For MgNiBi (half-Heusler), we search for the pressure at which the density equals 7.851 g/cm³ within 0.020 g/cm³. All runs use PBE in VASP. The set of possible settings consists of 0, 1, 2 and 3 GPa and nothing in between.

A first run at 3 GPa returns 8.179 g/cm³. The current result is too high. We use the fact that pressure raises the density and choose 2 GPa as the next setting. This run gives 8.072 g/cm³. The linear estimate from the last two runs points to about -0.1 GPa. We run at 0 GPa, the closest available setting, and obtain 7.844 g/cm³. With this run the target 7.851 g/cm³ is met within the tolerance. The search is complete after three runs.